## Picking a crystal with a given mean nearest-neighbour distance from crystals that contain rhodium

The question here is which of 10 crystals that contain rhodium has a mean nearest-neighbour distance of 2.662 Å, within 0.007 Å. We calculate the mean nearest-neighbour distance for one candidate at a time with r2SCAN in the unnamed code.

For each candidate the mean atomic mass is already available:

```
candidate  structure  mean atomic mass (u)
Ti3Rh2Mo      P4/mmm                  74.2
Al2RhRu       P4/mmm                  64.5
Al2CuRh         P3m1                  55.1
Al3Ni2Rh       P-3m1                  50.2
AlRh7          Fm-3m                  93.4
Pd3Rh5Mo        Imm2                 103.3
Nb3Rh          Pm-3n                  95.4
Co3PtRh2          Cm                  96.3
NaRhO2          R-3m                  39.5
In6Rh         P4/mmm                 113.1
```

For crystals that contain rhodium, earlier results suggest that the mean atomic mass and the mean nearest-neighbour distance tend to rise together: a higher mean atomic mass mostly means a larger mean nearest-neighbour distance. That guides which candidate to try.

We start with Co3PtRh2, which gives 2.540 Å. To bring the value up, we choose a crystal with a higher mean atomic mass, namely In6Rh (113.1 u). The result is 2.899 Å. A linear estimate from the last two results points to a mean atomic mass of roughly 102.0 u. The closest remaining candidate is Pd3Rh5Mo, at 103.3 u, which gives 2.669 Å. So this crystal matches within the tolerance, and the search stops here.